### Finding the strain along [11-20] under uniaxial stress that gives TiTaAlC (R3m) a wanted transverse strain

Calculations with PBE in VASP are used to determine the strain along [11-20] under uniaxial stress at which the transverse strain of TiTaAlC (R3m) comes to 0.66 %, within a tolerance of 0.07 %. The settings available for the runs are limited to -3, -1.5, +1.5 and +3 %.

A first calculation at +3 % returns −0.72 %.

The result up to this point is too low. It is known that a crystal that is stretched in one direction usually shrinks across it, so the setting has to be shifted accordingly, and with −1.5 % the calculation gives 0.35 %.

The linear estimate based on the two most recent runs is about −2.8 %. Since −3 % is the nearest setting available, we calculate there and find 0.69 %.

With this result inside the tolerance, the search stops, having taken three runs in total.

For reference, every run discussed so far is collected in the following table, in the order in which it was carried out.

```
strain (%)  transverse strain (%)
3                           −0.72
−1.5                         0.35
−3                           0.69
```